Finding a target formation energy among crystals that contain molybdenum

The aim is to find, among 10 crystals that contain molybdenum, one with a formation energy of -0.93 eV/atom (tolerance 0.05 eV/atom). Each candidate is calculated in turn with PBE+D3(BJ) in VASP 6.6.1. Each candidate already has a calculated mean nearest-neighbour distance from earlier work. These are the values:

\begin{tabular}{lrr}
\hline
candidate & structure & mean nearest-neighbour distance (Å) \\
\hline
Mo2TeSe3 & P-6m2 & 2.56 \\
TaNbMo2O11 & R3m & 1.81 \\
Nb3MoSe4S4 & Pm & 2.48 \\
WMo3SeS7 & P3m1 & 2.41 \\
ZrMoTeO8 & P3m1 & 1.82 \\
ReMoS4 & Pm & 2.39 \\
NbReMo2Se8 & Imm2 & 2.53 \\
TiMoSe2O2 & P-6m2 & 2.32 \\
TiMoTe2S2 & P3m1 & 2.52 \\
NbMo2S6 & Cm & 2.41 \\
\hline
\end{tabular}

Previous results for crystals that contain molybdenum say that a larger mean nearest-neighbour distance mostly means a higher formation energy, at least within this group. The search relies on that. The calculated formation energy of NbMo2S6, the first candidate, is -1.06 eV/atom. Since the value is too low, a larger mean nearest-neighbour distance is needed. Nb3MoSe4S4, with 2.48 Å, gives -0.96 eV/atom. That is close enough to -0.93 eV/atom to be within the tolerance, so this crystal is the one sought.